At which share of Tl replaced by Ag does the density of MgTl (CsCl type) come to 6.9 g/cm³, within 0.1 g/cm³? I answered this with PBEsol calculations in Quantum ESPRESSO. Runs can be done at 0, 25, 75 and 100 % and at no other setting.

The search began at 0 %, with a result of 8.0 g/cm³. Starting from the extreme setting gave a result above the target, so there was only one direction left to go. I moved to 25 %, and the result was 7.8 g/cm³. The last step went the right way but not far enough, so I went on to 75 %. It gave 6.9 g/cm³. Since this lies within the tolerance, no further runs were needed. The search took three runs in total.